# Which shear strain between [010] and [001] gives Ge2Sb4Te7Se (Pm) the required mean nearest-neighbour distance

The task is to find the shear strain between [010] and [001] at which the mean nearest-neighbour distance of Ge2Sb4Te7Se (Pm) reaches 2.9435 Å, within 0.0004 Å. LDA calculations in SIESTA provide the answer. The available runs cover 0, +1.12, +2.25 and +3.38 % and no settings in between.

The search begins at 0 %, which gives 2.9521 Å. The search opens at the extreme end of the range, and the result there is too high. That leaves settings on one side only. We run +1.12 % next and obtain 2.9500 Å. Progress is in the right direction but insufficient, so we push on to +2.25 %. This gives 2.9469 Å. The straight line through the two latest runs hits the target at about +3.5 %. We take +3.38 %, the nearest setting, and obtain 2.9433 Å. That result meets the tolerance, and the search ends after four runs.